The aim is to find the biaxial strain in the (001) plane at which WO2 (P4_2/mnm) attains an in-plane stress of 8.1 GPa (tolerance 2.0 GPa). Calculations with PBEsol in VASP are used to answer this. Calculations are available only at the following settings: -2.4, -1.2, +1.2 and +2.4 %.

The search begins at -1.2 %, which gives -8.5 GPa.

At this stage the result is too low. It is known that more stretching needs more tensile stress. The search therefore moves to +1.2 %, where the value is 8.2 GPa.

This lies within the tolerance, and the search ends here.